Which of 11 crystals of three elements has a maximum zone-centre phonon frequency without LO shift of 590.7 cm⁻¹, within 30.0 cm⁻¹? To find out, we run RPBE calculations in VASP 6.6.1, one candidate per run. We can write down the volume per atom for each candidate, since earlier calculations already give it:

| candidate | volume per atom (Å³) |
|---|---|
| TaGaC2 (P6_3mc) | 13.860 |
| ScInN2 (R-3m) | 12.569 |
| GaAgSi (half-Heusler) | 19.645 |
| Sc2SO2 (I4/mmm) | 14.755 |
| GaAlAs2 (P-4m2) | 24.274 |
| Sn2TeS (P4/mmm) | 30.287 |
| Al2SbP (R3m) | 25.806 |
| BaHCl (P4/nmm) | 25.045 |
| HgPbSe2 (P3m1) | 37.308 |
| ScAlN2 (P4/mmm) | 10.401 |
| GaAuSi (half-Heusler) | 19.409 |

Here is what guides the choice: among crystals of three elements, a larger volume per atom mostly goes with a lower maximum zone-centre phonon frequency without LO shift, going by earlier results.

We start with GaAlAs2, whose maximum zone-centre phonon frequency without LO shift comes out as 351.6 cm⁻¹.

Below the target. Next is Sc2SO2, whose volume per atom is smaller at 14.755 Å³, giving 588.5 cm⁻¹.

Here we have it: this crystal is the one we wanted.